Our target is a static permittivity of 13.65 for MgSe (NiAs type), within 0.09. We vary the share of Se replaced by S and calculate each setting with r2SCAN in the unnamed code. We restrict the search to 0, 16.7, 66.7, 83.3 and 100 %, since the setup allows runs at these settings only.

We start at 100 % and get 13.09.
Because the first run starts at the end of the available range and falls short of the target, the search continues only on the remaining side. Setting 83.3 % follows and yields 13.60.
The value is close enough to 13.65, so no further runs follow.